# Finding a crystal with a wanted formation energy among crystals that contain hafnium

Among 12 crystals that contain hafnium, which reaches a formation energy of −0.49 eV/atom to within 0.10 eV/atom? Calculations with SIESTA at the AM05 level, one crystal at a time, decide it. Known values of the mean atomic mass for the candidates:

```
candidate  structure  mean atomic mass (u)
Hf2TiNbN4       Pmmm                    69
Sr2HfTaO6       I4/m                    63
HfWSe5          I4mm                   108
BaHfCuO4        I4mm                    63
Sr2HfPbO6       I4/m                    66
HfCu       CsCl type                   121
HfTi2NbN4       P2/m                    53
Hf2NbWGe8       Pmmm                   101
HfW2MoO8        P2/m                    64
HfGeO4       P-42_1m                    53
Sr2HfRuO6       I4/m                    55
HfWO5           I4mm                    63
```

The choice is guided by earlier results for crystals that contain hafnium: where the mean atomic mass is higher, the formation energy is mostly higher. We start with HfGeO4, which gives −2.55 eV/atom. Too low. Next is Hf2NbWGe8, with the higher mean atomic mass of 101 u, giving −0.28 eV/atom. Since the value is too high, we pick Hf2TiNbN4 with its lower mean atomic mass (69 u) and obtain −1.84 eV/atom. After three runs, the search stops without a find. Going by the results and the search rule, the mean atomic mass should be between 69 u and 101 u, and none of the remaining candidates has a value in that range. The closest was Hf2NbWGe8, with −0.28 eV/atom.